At which shear strain between [001] and [100] does the minimum direct gap of MgZnO2 (P4/mmm) reach 2.82 eV, within 0.01 eV? Calculations with PBE+D3(BJ) in SIESTA 5.4.2 answer this. The calculations are limited to 0, +1.5, +3 and +4.5 %.

First result: 2.64 eV, at +4.5 %. Since the first run was already at an end of the range and came out too low, all remaining settings lie on one side. +3 % is next and gives 2.71 eV.

A linear estimate from the last two runs puts the target at about +0.6 %, so we run the closest setting, 0 %, and get 2.82 eV. The result is within tolerance, which ends the search after three runs.